Using PET-OMat-S in UPET, runs at several settings of pressure are made until the mean nearest-neighbour distance of Ba2TiPbO6 (P4/mmm) lies within 0.006 Å of 2.158 Å. Results can be obtained for 0, 4, 8 and 16 GPa, and for no other settings.

The first run, at 16 GPa, gives 2.143 Å. Known from physics: pressure usually brings the atoms closer together. With the current value too low, the search moves to 4 GPa and obtains 2.187 Å. Since the target falls between the values at 4 GPa and 16 GPa, 8 GPa is tried, giving 2.171 Å. The target of 2.158 Å lies between the results for 8 GPa and 16 GPa, which are neighbouring settings, but neither result is within the tolerance. The closest is 8 GPa, with 2.171 Å. A straight line between the two results reaches the target at about 11.7 GPa.